To find the pressure giving AlGa2InSb2As2 (Cm) a lattice parameter c of 7.283 Å (tolerance 0.004 Å), a series of PET-MAD-S 1.6 calculations was run in UPET. Calculations are available only at the following settings: 0, 0.5, 1 and 2 GPa.

The search starts at 0 GPa, with a result of 7.369 Å.

The current result is too high. Since pressure usually shortens the lattice parameters, the next run uses 0.5 GPa, on the side this indicates. It gives 7.346 Å.

A linear estimate from the last two points puts the target near 1.87 GPa. The run at 2 GPa, the closest available setting, gives 7.283 Å.

This meets the target of 7.283 Å within the tolerance, and the search stops here.